Which of 10 crystals that contain zirconium reaches a band gap of 1.3 eV, within 0.1 eV? Each candidate is calculated in turn with PBEsol in VASP 6.6.1. The formation energy of each candidate, known from earlier calculations, is listed below.

| candidate | structure | formation energy (eV/atom) |
|---|---|---|
| ZrAs | zinc blende | -0.3969 |
| ZrWBi2O8 | C2 | -2.1785 |
| Ba2SrCaZr4O12 | I4/mmm | -3.3462 |
| Zr2HfSiO8 | Pmm2 | -3.0943 |
| ZrRuN | P4/nmm | -0.0247 |
| Na3Zr3In2C2 | P-4m2 | 0.1199 |
| Zr3Cu4Pd | Im-3m | -0.1024 |
| ZrHfO4 | P4/mmm | -3.5699 |
| Zr3HfSi4C8 | Cm | -0.0470 |
| Zr2Hf2TeSe3S4 | P1 | -1.0009 |

Among crystals that contain zirconium, a higher formation energy has mostly come with a smaller band gap in earlier results, which guides the selection.

The search starts with Zr3HfSi4C8, which gives 0.5 eV.

The result is too low, which points to a lower formation energy. The next candidate is therefore Zr2Hf2TeSe3S4, with a formation energy of -1.0009 eV/atom, and it gives 1.3 eV.

This is the crystal in question, and no further candidates need be examined.